Suppose we need the uniaxial stress of AuPd3Sn2 (P-3m1) to be -0.7 GPa, within 0.1 GPa. Calculations with PET-OMat-S in UPET tell us which strain along [1-100] under uniaxial stress achieves this. Calculations are available only at the following settings: -2, -1, +1 and +2 %.

We begin at -2 % and obtain -1.5 GPa.

The value so far is too low. Since more stretching needs more tensile stress, the next setting to try is -1 %, which gives -0.7 GPa. This is close enough to -0.7 GPa to end the search, which took two runs in total.